This report covers a search among 10 sheets that contain calcium for an ionisation energy of 8.96 eV within 0.10 eV. Each candidate is calculated separately with HSE06@PBE in GPAW 26.7.0. Structures used here come from an earlier relaxation with PBE+D3(BJ).

The candidates and their band gaps, as obtained in earlier calculations, are listed here.

| candidate | form | band gap (eV) |
|---|---|---|
| CaCdBr4 | 3 layers | 4.285 |
| CaMgCl4 | 2 layers | 6.850 |
| CaCdH4O4 | 3 layers | 4.334 |
| CaCdCl4 | single layer | 5.461 |
| CaHBr | single layer | 5.556 |
| CaPb3I8 | single layer | 3.462 |
| CaH2O2 | 3 layers | 5.344 |
| CaBiS2F | single layer | 1.153 |
| CaAsTe3 | 2 layers | 1.406 |
| CaCl2 | parallel, Cl over a deeper Cl | 7.237 |

Among sheets that contain calcium, a larger band gap has mostly gone with a higher ionisation energy in earlier results, and the search uses this to choose the next candidate. The first candidate is CaHBr. Its ionisation energy comes out as 7.45 eV. Below target. The next candidate, CaCl2, has a larger band gap of 7.237 eV and returns 9.03 eV. This crystal meets the target, and no further candidates need to be checked.